The question was at which pressure the lattice parameter a of BaHg (CsCl type) would come to 4.068 Å, with a tolerance of 0.003 Å. Calculations with AM05 in VASP 6.6.1 were used to answer it. Only the settings 0, 0.5, 1 and 1.5 GPa were accessible to the calculations.

At 0 GPa, the first calculation gave 4.114 Å. The value at that point was too high. Since pressure usually shortens the lattice parameters, the next run used 0.5 GPa, which gave 4.090 Å.

A straight line through the last two runs reached the target at about 0.96 GPa. The nearest available setting was 1 GPa, which gave 4.067 Å. That result was close enough to 4.068 Å, so the search stopped after three runs.